Matching a required maximum zone-centre phonon frequency without LO shift within a set of crystals that contain arsenic

Let us find, among 14 crystals that contain arsenic, one whose maximum zone-centre phonon frequency without LO shift is 467.34 cm⁻¹ within 20.00 cm⁻¹. We calculate the candidates one by one with PBEsol in the unnamed code.

Earlier calculations give the bulk modulus for each candidate, as listed here.

```
candidate,structure,bulk modulus (GPa)
BaHfAs2,R-3m,70
Al5GaAs3P3,P3m1,79
Ga5AsP3N,R3m,88
RbGe2AsBr2,P-6m2,36
Mg2AsN3,Cmc2_1,135
NaMgAs,P4/nmm,35
Sr2Ca2As2O,Imm2,53
Ga3In4As7,R3m,60
ZrZn4As2P2,P4/mmm,85
Sn2As2O7,Fd-3m,170
B3SbAsP,P3m1,132
Ga3AsP2,Imm2,80
Al4SbAs3,Cm,66
Al3AsP2,P-4m2,82
```

Earlier results for crystals that contain arsenic show that those with a higher bulk modulus mostly have a higher maximum zone-centre phonon frequency without LO shift. We use this to guide the choice.

As a first try we take Ga3In4As7. The calculated maximum zone-centre phonon frequency without LO shift is 258.00 cm⁻¹. Being below the target, the result points to a higher bulk modulus. For Ga5AsP3N (bulk modulus 88 GPa), the calculation gave 579.38 cm⁻¹. Using a linear estimate through the last two points, we aim for a bulk modulus of about 78 GPa. That leads us to Al5GaAs3P3, with 79 GPa, and the result is 454.37 cm⁻¹. So this crystal is the one we were looking for.